# Finding a target surface energy among films with (110) faces

This search goes through 12 films with (110) faces, calculating the surface energy of each in turn with SevenNet-l3i5+D3(BJ) in SevenNet, until one reaches 0.384 J/m² within 0.030 J/m². Known values of the mean nearest-neighbour distance, from earlier calculations, for each candidate:

```
candidate	crystal structure	film	mean nearest-neighbour distance (Å)
NaF(110)	rock salt	13.1 Å	2.28
CaSe(110)	rock salt	6.3 Å	2.89
RbBr(110)	rock salt	14.9 Å	3.43
SrCl2(110)	fluorite	22.0 Å	2.98
In2Si2O7(110)	C2/m	10.5 Å	1.73
Ca2Ti2MnO8(110)	C2/m	5.2 Å	1.92
AlP(110)	zinc blende	7.8 Å	2.34
Ta2O5(110)	Cmmm	7.4 Å	1.89
MgSiAs2(110)	I-42d	10.5 Å	2.40
AlSb(110)	zinc blende	8.7 Å	2.65
InCuSe2(110)	I-42d	6.2 Å	2.41
AlN(110)	zinc blende	15.6 Å	1.87
```

The choice is guided by earlier results for films with (110) faces: where the mean nearest-neighbour distance is larger, the surface energy is mostly lower. The first candidate is CaSe(110), and its surface energy comes out as 1.071 J/m². That is too high, so a crystal with a larger mean nearest-neighbour distance is next: RbBr(110), whose mean nearest-neighbour distance is 3.43 Å. It gives 0.263 J/m². Since the result falls short of the target, SrCl2(110) follows, with a smaller mean nearest-neighbour distance of 2.98 Å, and yields 0.388 J/m². This is the crystal that was looked for. It meets 0.384 J/m², and the search needed three runs.